### Matching a wanted bulk modulus within crystals of space group C2/m

Which of 13 crystals of space group C2/m has a bulk modulus of 81.9 GPa, within 5.0 GPa? We calculate the bulk modulus for one candidate at a time with PET-MAD-S 1.6+D3(BJ) in UPET.

The following table lists the volume per atom for each candidate, taken from earlier calculations.

\begin{tabular}{lr}
\hline
candidate & volume per atom (Å³) \\
\hline
TiSn2S6 & 21.79 \\
Sr2NbInN4 & 13.95 \\
CaMgCl4 & 24.69 \\
CaMg3Cl8 & 23.34 \\
GeSnSe2S2 & 23.23 \\
Bi2TeSeS & 29.63 \\
Zr4Hf3SnS16 & 22.69 \\
Bi2Sb4Te3Se6 & 29.40 \\
ZrHfSn2S8 & 23.11 \\
BaSrCa4F12 & 14.78 \\
ZrHfPt2Se8 & 23.20 \\
RbK5F6 & 19.05 \\
YSc2Al2N5 & 10.71 \\
\hline
\end{tabular}

The search draws on earlier results for crystals of space group C2/m, which show that a larger volume per atom mostly comes with a lower bulk modulus.

We start with Sr2NbInN4, which gives 155.2 GPa. To bring the result down toward the target, we choose a larger volume per atom: TiSn2S6 with 21.79 Å³, giving 37.8 GPa. The last two results suggest, by a linear estimate, a volume per atom of about 18.84 Å³, so the next candidate is RbK5F6 (19.05 Å³). Its result is 36.4 GPa. The value for RbK5F6 departs from the target instead of approaching it, so the volume per atom alone does not guide the search reliably. Further candidates follow. To bring the result up toward the target, we choose a smaller volume per atom: BaSrCa4F12 with 14.78 Å³, giving 79.9 GPa. The search therefore ends with this crystal as the one sought.